# A crystal among crystals of three elements with the target density

The question was which of these 12 crystals of three elements reaches a density of 4.61 g/cm³, give or take 0.40 g/cm³. I worked through them one by one with r2SCAN in VASP.

I already had the mean atomic mass for all of them:

<table>
<tr><th>candidate</th><th>mean atomic mass (u)</th></tr>
<tr><td>TiSi2C3 (P6_3mc)</td><td>23</td></tr>
<tr><td>RbSrCl3 (P4/mbm)</td><td>56</td></tr>
<tr><td>Zn4TeS3 (P3m1)</td><td>61</td></tr>
<tr><td>AgAuBr2 (R-3m)</td><td>116</td></tr>
<tr><td>Tl4PbTe3 (I4/mcm)</td><td>176</td></tr>
<tr><td>LaIr3Si2 (P6/mmm)</td><td>129</td></tr>
<tr><td>SiCO4 (F-43m)</td><td>17</td></tr>
<tr><td>RbCaF3 (cubic perovskite)</td><td>37</td></tr>
<tr><td>Al3Ga2As5 (R3m)</td><td>60</td></tr>
<tr><td>Sn6Te5Se (P2/m)</td><td>119</td></tr>
<tr><td>WMoN2 (Pmma)</td><td>77</td></tr>
<tr><td>BaVO3 (cubic perovskite)</td><td>47</td></tr>
</table>

Earlier results for crystals of three elements show that those with a higher mean atomic mass mostly have a higher density, so I used that to guide my choice. I started with TiSi2C3, whose density came out at 3.45 g/cm³. As the last result was too low, the search moved to a higher mean atomic mass and took RbCaF3 (37 u), giving 3.42 g/cm³. The result for RbCaF3 moved away from the target, against the rule of thumb, so the mean atomic mass clearly isn't all that counts. I carried on with the search. As the last result was too low, the search moved to a higher mean atomic mass and took RbSrCl3 (56 u), giving 2.73 g/cm³. With RbSrCl3 I ended up further from the target, which the rule of thumb didn't predict. Other factors besides mean atomic mass must matter. I kept going. As the last result was too low, the search moved to a higher mean atomic mass and took WMoN2 (77 u), giving 12.70 g/cm³. From a linear estimate based on the last two results, the target should be near a mean atomic mass of 60 u. The closest remaining candidate is Al3Ga2As5, at 60 u, which gave 4.33 g/cm³. That makes this the crystal I was after, matching 4.61 g/cm³ closely enough.